Which biaxial strain in the (0001) plane gives the wanted strain normal to the plane for MgTe (wurtzite)

For MgTe (wurtzite), I need the biaxial strain in the (0001) plane that brings the strain normal to the plane to 0.39 %, within 0.08 %. The runs use r2SCAN in VASP. Only -1, -0.5, +0.5 and +1 % can be computed, so I stay with those.

I start at +0.5 %. It gives −0.40 %. Current result: too low. Because a crystal that is stretched in a plane usually gets thinner across it, the next setting is −0.5 %. It gives 0.40 %. This result is within the tolerance, so no further runs are needed.